Question: at which biaxial strain in the (110) plane does the strain normal to the plane of Sr2ZrSnO6 (I4/m) reach 1.3 %, within 0.1 %? Answered by calculations with PBE in CP2K 2026.2. The calculations can be done at -2, -1, +1 and +2 % and at no other settings.

First run at -1 %: 0.6 %. Current value: too low. Since a crystal that is stretched in a plane usually gets thinner across it, the next setting is -2 %. Result: 1.3 %. The target was 1.3 %, and this result is within tolerance. Done.